Using VASP with LDA+SOC, we locate the pressure at which Al4SbAsP2 (Pmm2) reaches a lattice parameter c of 5.60 Å to within 0.01 Å. The available settings are limited to 0, 2, 4 and 8 GPa.

A first run at 0 GPa gives a value of 5.65 Å.

The current value is too high. Since pressure usually shortens the lattice parameters, the next run uses 2 GPa and gives 5.60 Å.

This lies within the tolerance of the target, and the search ends here.